### Finding a crystal with a chosen electron affinity among films with (11-20) faces

Which of these 12 films with (11-20) faces has an electron affinity of 3.72 eV, within 0.07 eV? I calculate the electron affinity one candidate at a time, with PBE in GPAW 26.7.0.

Each candidate's band gap, taken from earlier calculations, is shown below.

```
candidate        crystal structure                    film  band gap (eV)
Ge3Sn(11-20)                  P3m1         6.3 Å, H-capped          1.679
Mg3TeSeS(11-20)               P3m1                   6.4 Å          2.328
CaCd2P2(11-20)               P-3m1                   8.6 Å          0.710
Al3SbAs2(11-20)               P3m1                   4.2 Å          1.764
AlGaSbP(11-20)                   –  8 Å, Sb at the surface          1.218
Ga3SbAs2(11-20)               P3m1                   4.2 Å          1.311
SnPbSeS(11-20)                 R3m                   4.3 Å          1.385
GaInAsP(11-20)                 R3m                   6.2 Å          0.593
ScInN2(11-20)                 R-3m                   6.6 Å          0.356
Li2ICl(11-20)                 R-3m                   6.0 Å          3.501
SiC(11-20)                wurtzite         7.7 Å, H-capped          3.076
TlBiSe2(11-20)                R-3m                   4.3 Å          1.610
```

For films with (11-20) faces, I know from earlier results that the electron affinity is mostly smaller when the band gap is larger. I pick candidates accordingly.

First candidate: Mg3TeSeS(11-20). Result: 3.28 eV.

That is below the target. Next is Ge3Sn(11-20), with a smaller band gap of 1.679 eV. Result: 3.32 eV.

Too low a result was obtained, and the next candidate, AlGaSbP(11-20), was picked for its smaller band gap of 1.218 eV. Its result is 3.72 eV.

That is the crystal sought. I needed three runs to find it.